**The longitudinal speed of sound across crystals that contain bismuth and the search for a target value**

We have 11 crystals that contain bismuth. We want one with a longitudinal speed of sound of 2.637 km/s, give or take 0.090 km/s. Each candidate is calculated in turn with PBEsol in CP2K.

The following table lists the volume per atom of the candidates. All values come from earlier calculations.

| candidate | structure | volume per atom (Å³) |
|---|---|---|
| InBiN2 | P4/mmm | 15.2 |
| K4Ag2BiAs | Amm2 | 32.4 |
| La4Bi3Sb | Pm-3m | 35.5 |
| LaBi | rock salt | 36.0 |
| BiSb6As | R3m | 30.9 |
| LiBi | P4/mmm | 23.9 |
| VFeBi | half-Heusler | 17.3 |
| NbSiBi | P4/nmm | 19.7 |
| Au2Bi | cubic Laves | 21.2 |
| NbFeBi | half-Heusler | 18.6 |
| K5Sr2Bi3 | I4/mmm | 43.9 |

For crystals that contain bismuth, volume per atom and longitudinal speed of sound tend to move in opposite directions. A larger volume per atom mostly means a lower longitudinal speed of sound. This trend steers the search. The first candidate is LiBi. Its longitudinal speed of sound comes out as 2.753 km/s. The result is too high. BiSb6As has a larger volume per atom, namely 30.9 Å³. It comes out at 3.331 km/s. BiSb6As did not behave as the rule of thumb predicts. Its result is further from the target. The volume per atom is only part of the picture. We are above the target. We pick a crystal with a larger volume per atom. That is LaBi, with 36.0 Å³, and it gives 3.348 km/s. This goes against the rule of thumb: LaBi lies further from the target. The volume per atom alone does not decide the outcome. We go on. We are above the target. We pick a crystal with a larger volume per atom. That is K5Sr2Bi3, with 43.9 Å³, and it gives 2.700 km/s. This crystal is the one sought. The search took four runs.